Target: a mean nearest-neighbour distance of 1.924 Å (within 0.001 Å) for MgZnO2 (P3m1). The thickness of a film with (11-20) faces is varied and each setting is calculated with PBEsol in VASP. The entries for this crystal cover 4.9, 6.5, 8.2 and 9.8 Å and no other settings.

The search begins at 4.9 Å with a result of 1.908 Å. Because the first run, at the end of the range, gave too low a value, all remaining candidates lie on one side. The next is 6.5 Å, with a result of 1.909 Å. The change was in the right direction but too small. A run further on, at 8.2 Å, gives 1.924 Å. The setting 8.2 Å meets the target, giving 1.924 Å.